We look among 12 crystals of space group P3m1 that contain nitrogen for one whose band gap equals 1.8 eV to within 0.1 eV. Each candidate in turn receives an HSEsol calculation in VASP 6.6.1. Before these calculations, we relax the crystal structures with PBE.

Each candidate comes with a known mean atomic mass, listed here.

| candidate | mean atomic mass (u) |
|---|---|
| In3BN4 | 51.4 |
| CdGeN2 | 53.3 |
| ScBN2 | 20.9 |
| HgSnPN | 91.1 |
| GaInN2 | 53.1 |
| YGaN2 | 46.7 |
| GaInBN3 | 39.6 |
| B2PN | 16.7 |
| CdSnSbN | 91.7 |
| ScInN2 | 46.9 |
| ScAlN2 | 25.0 |
| ScGaN2 | 35.7 |

The choice of the next candidate follows a trend seen in earlier results for crystals of space group P3m1 that contain nitrogen: a higher mean atomic mass mostly comes with a smaller band gap.

The search starts with ScGaN2. Its band gap is 3.3 eV. Since the result exceeds the target, the next candidate has a higher mean atomic mass. We take CdGeN2 (53.3 u) and find 0.0 eV. From a linear estimate through the last two points, the target requires a mean atomic mass near 43.7 u. The nearest remaining candidate is YGaN2, at 46.7 u, which gives 1.9 eV. Here the result agrees with the target of 1.8 eV, which identifies this crystal as the one sought.